## The biaxial strain in the (0001) plane at which WSe2 (P6_3/mmc) reaches a desired effective hole mass

This search asks which biaxial strain in the (0001) plane gives WSe2 (P6_3/mmc) an effective hole mass of 0.81 mₑ, to within 0.01 mₑ. Each step is a rev-vdW-DF2 calculation in VASP 6.6.1. We can compute the crystal only at -0.75, 0, +0.75 and +1.5 %.

We start at 0 % and obtain 0.90 mₑ. We are above the target but cannot yet tell which way to move, so the next run uses +1.5 % and returns 0.81 mₑ. That is within the tolerance, so the search stops here.